The question addressed here is at which strain along [0001] under uniaxial stress the volume per atom of GaInAsP (P3m1) comes to 24.312 Å³ within 0.020 Å³. Calculations with PET-OMAD-S in UPET provide the answer. Calculations are available only at the settings 0, +0.75, +1.5 and +2.25 %.

Starting at 0 %, the calculation returns 24.076 Å³. The value obtained so far is too low. Since stretching a crystal usually gives it more volume, the next run uses +0.75 %, which gives 24.195 Å³. The last two runs, joined by a straight line, point to roughly +1.49 %. At +1.5 %, the closest setting that can be used, the result is 24.313 Å³. With the result inside the tolerance, the search is complete after three runs.

The runs described above are listed below in the order in which they were performed.

| strain (%) | volume per atom (Å³) |
|---|---|
| 0 | 24.076 |
| 0.75 | 24.195 |
| 1.5 | 24.313 |